Which of these 13 crystals with the zinc-blende structure has a longitudinal speed of sound of 7.617 km/s, within 0.200 km/s? I calculated the longitudinal speed of sound with RPBE in SIESTA, one candidate at a time.

For each candidate the mean atomic mass is already known and given here.

```
candidate  mean atomic mass (u)
HgTe                      164.1
HfN                        96.2
CdTe                      120.0
ZrC                        51.6
CdS                        72.2
TiC                        29.9
SiC                        20.0
GaAs                       72.3
ZnTe                       96.5
MgTe                       76.0
WC                         97.9
CdSe                       95.7
SnC                        65.4
```

I chose the next candidate using a trend from earlier results for crystals with the zinc-blende structure: where the mean atomic mass is higher, the longitudinal speed of sound is mostly lower.

I began with CdS and got 3.948 km/s. Too low. I moved to SiC, whose mean atomic mass is lower at 20.0 u, and got 12.202 km/s. The linear estimate from the last two points gives a mean atomic mass of about 49.0 u. Of the remaining crystals, ZrC comes closest at 51.6 u, with 6.277 km/s. Drawing a straight line through the last two results points to a mean atomic mass near 44.5 u. I ran TiC, with 29.9 u, and got 7.655 km/s. This is the crystal I was looking for, so the search ends here.